The search covers 11 crystals that contain oxygen for an energy of the first bright exciton of 4.3 eV ± 0.1 eV. Each candidate is calculated separately with G0W0+BSE in VASP 6.6.1. Structural relaxation was done separately, with PBEsol, before these runs.

The candidates, with their known mean atomic mass:

\begin{tabular}{lrr}
\hline
candidate & structure & mean atomic mass (u) \\
\hline
LiAlO2 & R-3m & 16.48 \\
ZrMo2O8 & C2/m & 37.37 \\
ZrW2O8 & C2/m & 53.35 \\
Ca2MgO3 & Immm & 25.41 \\
ZrWMoO8 & Cm & 45.36 \\
Li3Al2GaO6 & C2/m & 20.04 \\
Zr2HfTiO8 & C222 & 44.73 \\
Y2O3 & P-3m1 & 45.16 \\
Na2InH4ClO4 & P4/nmm & 22.02 \\
MgO & rock salt & 20.15 \\
Na2ScH4ClO4 & P4/nmm & 16.20 \\
\hline
\end{tabular}

Earlier results for crystals that contain oxygen mostly pair a higher mean atomic mass with a lower energy of the first bright exciton. The next candidate is chosen on that basis.

First run: MgO, giving 7.1 eV. To bring the value down, Zr2HfTiO8 (mean atomic mass 44.73 u, so higher) is tried: 4.3 eV. The target is met within the tolerance, and this crystal ends the search.